Calculations (PBEsol+D3(BJ), SIESTA 5.4.2) are used to find at which pressure the volume per atom of LiInO2 (I4_1/amd) equals 9.38 Å³, to within 0.07 Å³. The available settings are limited to 0, 5, 10 and 20 GPa.

Starting at 0 GPa, a value of 10.78 Å³ is found. Result so far: too high. It is known that pressure lowers the volume per atom. Accordingly, 5 GPa was run next and gave 10.32 Å³.

The linear estimate is about 15.2 GPa. Nearest setting: 20 GPa. Result: 9.40 Å³. This is within the tolerance, and the search ends.